The goal is to find the biaxial strain in the (001) plane at which the volume per atom of Cu3AsS4 (Pmn2_1) comes to 18.839 Å³, give or take 0.030 Å³. The tool for this is PBE, run in VASP 6.6.1. The calculations could be run only at -1, -0.5, 0, +0.5 and +1 %.

The search begins at 0 %, which gives 18.713 Å³. A known effect guides the next step: stretching a crystal usually gives it more volume. The value so far is too low. So the search moves to +0.5 %. That run gives 18.848 Å³. That is within the tolerance, so the search ends here. Interpolation between the runs suggests that +0.467 % would give exactly 18.839 Å³.